Tuning the formation energy of AlInO3 (R32) by share of O replaced by S

Using PBEsol in VASP, we search for the share of O replaced by S that gives AlInO3 (R32) a formation energy of -2.330 eV/atom, within 0.080 eV/atom. Only the settings 0, 33.3, 66.7, 83.3 and 100 % were available for the calculations.

Starting with 100 %, we get -0.813 eV/atom. Our first run used the outermost setting there is, and the value it gave is too high. That leaves just one side to explore, so we move on to 83.3 %, which yields -0.988 eV/atom.

The direction was right, the step too small. At 33.3 %, further on, the result is -1.769 eV/atom. Still short of the target after a step in the right direction, we move on to 0 % and get -2.320 eV/atom. With this result inside the tolerance, we can stop the search.